## Search of crystals that contain carbon for a wanted maximum zone-centre phonon frequency without LO shift

Here the task is to pick, out of 10 crystals that contain carbon, one whose maximum zone-centre phonon frequency without LO shift is 829.36 cm⁻¹, within 30.00 cm⁻¹. Each candidate is run separately with PET-OMat-S in UPET 0.3.1.

From earlier calculations, the mean nearest-neighbour distance of each candidate is already known:

```
candidate    structure  mean nearest-neighbour distance (Å)
TaW2CN2           Amm2                                2.199
FeBC            P6_3mc                                1.754
TaNb2CN2          Amm2                                2.243
ZrHfSi8C10          Cm                                1.918
SiSn2C3             Cm                                1.894
Ti3Al2Mo3C4       P3m1                                2.221
TaNbCN            R-3m                                2.205
SnC          rock salt                                2.394
CaV2C2            P4mm                                2.079
SnC7                Cm                                1.538
```

To pick the next candidate, it helps that earlier results for crystals that contain carbon show the maximum zone-centre phonon frequency without LO shift mostly falling as the mean nearest-neighbour distance rises: a larger mean nearest-neighbour distance tends to mean a lower maximum zone-centre phonon frequency without LO shift.

1. For Ti3Al2Mo3C4, the first candidate, the calculation gives 652.83 cm⁻¹.
2. To bring the value up, TaW2CN2 is next, as its mean nearest-neighbour distance is smaller (2.199 Å). The result is 642.92 cm⁻¹.
3. Here TaW2CN2 breaks the rule of thumb, moving away from the target, so more than mean nearest-neighbour distance matters. With the last result too low, ZrHfSi8C10 follows (mean nearest-neighbour distance 1.918 Å, which is smaller), and it gives 843.48 cm⁻¹.

With that, the search is over, since this crystal meets the target within tolerance.